Target: a mean nearest-neighbour distance of 2.3589 Å, within 0.0300 Å, among 12 crystals of space group R-3m that contain sulfur. Calculations are rVV10 in the unnamed code, one candidate per run.

The table below gives the mean atomic mass of each candidate, which I already had.

| candidate | mean atomic mass (u) |
|---|---|
| Bi8S9 | 115.32 |
| PbS2 | 90.44 |
| Bi2Te2S | 141.04 |
| InS | 73.44 |
| AlSiS | 29.04 |
| Sb2P2S3 | 57.38 |
| ZrS2 | 51.78 |
| Ga2S3 | 47.13 |
| GeSb2S4 | 63.48 |
| Bi2TeS2 | 121.94 |
| PbSb2Te2S2 | 110.01 |
| GaS | 50.89 |

Among crystals of space group R-3m that contain sulfur, a higher mean atomic mass has mostly gone with a larger mean nearest-neighbour distance in earlier results, so I let that guide the choice. For Bi8S9, the first candidate, the result is 2.8581 Å. That is too high, so next is a crystal with a lower mean atomic mass: Ga2S3, at 47.13 u. It gives 2.4431 Å. A straight line through the last two results puts the target at a mean atomic mass of about 33.29 u. Among those left, AlSiS comes nearest (29.04 u), and it gives 2.3519 Å. This is within tolerance, so the search ends here after three runs.